**The strain along [100] under uniaxial stress at which Ga (Cmce) attains a given uniaxial stress**

The task is to find the strain along [100] under uniaxial stress that brings the uniaxial stress of Ga (Cmce) to -0.297 GPa, within 0.040 GPa, with revPBE+D3(BJ) calculations in GPAW 26.7.0. No settings other than -1, -0.5, +0.5 and +1 % were accessible to the calculations.

A first calculation at +0.5 % gives 0.187 GPa. The value so far is too high. Since more stretching needs more tensile stress, the next setting is -0.5 %, which gives -0.126 GPa. By a linear estimate from the last two runs, the target lies at about -1.05 %. The nearest setting, -1 %, yields -0.287 GPa. The result meets the target of -0.297 GPa within the tolerance, so the search stops here.